For ScAs (rock salt), the pressure is sought at which the density equals 5.24 g/cm³ within a tolerance of 0.03 g/cm³. The density is calculated with PBEsol using VASP 6.6.1. Calculations are available only at 0, 5, 10 and 15 GPa.

At 0 GPa, the starting point, the calculation gives 5.01 g/cm³. Pressure raises the density, as is known. As the value so far is too low, the search continues with 10 GPa, which produces 5.48 g/cm³. The last two results, joined by a straight line, point to about 4.9 GPa. The nearest available setting is used, at 5 GPa, and gives 5.26 g/cm³. With this result inside the tolerance, the search is complete after three runs.